### The lattice parameter a of YAgO3 (P6_3cm) as a function of pressure: locating a target value

Our question concerns YAgO3 (P6_3cm): which pressure yields a lattice parameter a of 6.48 Å within 0.01 Å? We proceed by running PET-OMat-S calculations in UPET 0.3.1. Calculations are available only at 0, 4, 8 and 16 GPa, so the answer has to be one of these settings.

At 4 GPa, the starting point, the result is 6.42 Å. The value so far is too low. Since pressure usually shortens the lattice parameters, the next setting to try is 0 GPa, which gives 6.49 Å. That is close enough to 6.48 Å, and the search stops after two runs. If we interpolate between the runs, we find that precisely 6.48 Å corresponds to about 0.57 GPa.